**Screening crystals of space group R3m for a given effective hole mass**

Which of 8 crystals of space group R3m has an effective hole mass of 0.211 mₑ, within 0.008 mₑ? The effective hole mass is calculated with PBEsol+D3(BJ) in SIESTA 5.4.2, one candidate at a time.

From earlier calculations, the minimum direct gap is known for each candidate. The values are:

| candidate | minimum direct gap (eV) |
|---|---|
| GaIn3P4 | 0.6 |
| Al2SeS | 2.4 |
| Mg3BeHg3S7 | 0.7 |
| InBSbP | 0.9 |
| GaInS2 | 1.0 |
| AlBSbP | 1.7 |
| Al5As2P3 | 2.2 |
| Zn7Se3S4 | 1.7 |

Earlier results for crystals of space group R3m show that those with a larger minimum direct gap mostly have a larger effective hole mass. This guides the choice of candidates.

First, GaIn3P4 is calculated. Result: 0.158 mₑ.

Too low. A crystal with a larger minimum direct gap is chosen, GaInS2 (1.0 eV), and gives 0.268 mₑ.

The last two results define a straight line that reaches the target at a minimum direct gap of about 0.8 eV. The next candidate, InBSbP (0.9 eV), gives 0.176 mₑ.

No match was found in this search. Based on the computed values and the rule used to pick candidates, the crystal sought should have its minimum direct gap between 0.9 eV and 1.0 eV. The untried candidates all lie outside this range. InBSbP came closest, with 0.176 mₑ.